Finding a crystal with the wanted volume per atom among crystals of four elements

Among 11 crystals of four elements, we look for one with a volume per atom of 25.3 Å³, to within 0.7 Å³. Each candidate is calculated in turn, with PBEsol in SIESTA. We start from the known mean atomic mass of each candidate:

<table>
<tr><th>candidate</th><th>mean atomic mass (u)</th></tr>
<tr><td>AlIn3As3P (Pm)</td><td>78.40</td></tr>
<tr><td>MgZn2CdTe4 (Pmm2)</td><td>97.23</td></tr>
<tr><td>Cd4TeSe2S (Pm)</td><td>95.91</td></tr>
<tr><td>BaCaSn2O6 (P4/mmm)</td><td>51.08</td></tr>
<tr><td>ZnHg3Te2S2 (P3m1)</td><td>123.31</td></tr>
<tr><td>ZrTiPb2O6 (R3m)</td><td>64.95</td></tr>
<tr><td>Rb2LiRhCl6 (P-3m1)</td><td>49.35</td></tr>
<tr><td>Ba2NbPbO6 (P4/mmm)</td><td>67.08</td></tr>
<tr><td>HfTi2CN2 (C2/m)</td><td>52.37</td></tr>
<tr><td>AlGaIn2As4 (Cm)</td><td>78.25</td></tr>
<tr><td>CsLaAsCl (R3m)</td><td>95.55</td></tr>
</table>

Earlier results give a guide for crystals of four elements: when the mean atomic mass is higher, the volume per atom is mostly larger as well.

Starting with CsLaAsCl, we get 34.7 Å³. The value is too high. Going to a lower mean atomic mass, the next candidate is Ba2NbPbO6 at 67.08 u, giving 15.6 Å³. A linear estimate from the last two results points to a mean atomic mass of roughly 81.54 u. The closest remaining candidate is AlIn3As3P, at 78.40 u, which gives 26.3 Å³. Drawing a straight line through the two latest results, we expect the target near a mean atomic mass of 77.34 u. We take AlGaIn2As4 (78.25 u) and get 25.7 Å³. At 25.7 Å³, AlGaIn2As4 reaches the target. The search needed four runs.